In this example we search 15 crystals of space group R-3m that contain oxygen for one with a volume per atom of 18.172 Å³, within 0.400 Å³. Each candidate's volume per atom is calculated in turn with WC in SIESTA. For every candidate we already know the mean atomic mass, as shown in the following table.

```
candidate   mean atomic mass (u)
KScO2                       29.0
RbBiO2                      81.6
MgO                         20.2
NaCoO2                      28.5
KYO2                        40.0
RbTlO2                      80.5
Sr2Pt3O8                    68.3
Ca2Pt3O8                    61.0
RhAgO2                      60.7
AlGa3Ag4O8                  49.7
LiAlO2                      16.5
Cu7AgO4                     51.4
RbYO2                       51.6
Ba2MgB2O6                   37.9
KLaO2                       52.5
```

We can use earlier results for crystals of space group R-3m that contain oxygen here: those with a higher mean atomic mass mostly have a larger volume per atom, so this guides the choice.

Our first calculation is for AlGa3Ag4O8, and it gives 11.885 Å³. That is too low, so we pick a crystal with a higher mean atomic mass: RbBiO2, whose mean atomic mass is 81.6 u. It gives 18.458 Å³. That is close enough to the target of 18.172 Å³, so the search ends with this crystal.